Finding the strain along [111] under uniaxial stress at which CdS (zinc blende) reaches a set volume per atom

Which strain along [111] under uniaxial stress brings the volume per atom of CdS (zinc blende) to 25.15 Å³, within 0.02 Å³? Calculations with Stillinger-Weber, done in LAMMPS, settle this. The available settings are -1, 0, +1 and +2 %. No other setting can be run.

Start at 0 %. The run gives 24.83 Å³. Result so far: too low. From physics, stretching a crystal usually gives it more volume. The search therefore continues with +1 %, which gives 24.98 Å³. The last two runs define a straight line. It meets the target near +2.1 %. The closest setting is +2 %, which gives 25.14 Å³. This lies within the tolerance. The search is complete after three runs.